We seek the biaxial strain in the (001) plane at which Si11C (Pm) has a volume per atom of 18.217 Å³, to within 0.030 Å³, and we use Tersoff in LAMMPS 22 Jul 2025 to find it. The calculations cover only the settings -1, -0.5, 0, +0.5 and +1 %.

We start the search at 0 %, which gives 17.957 Å³. So far the value is too low. Given that stretching a crystal usually gives it more volume, the search turns to +0.5 %, where the calculation yields 18.081 Å³. Drawing a straight line through the last two results, we expect the target at about +1.05 %. The nearest setting we can use is +1 %, which yields 18.211 Å³. The result is close enough to the target of 18.217 Å³, so no further run is needed.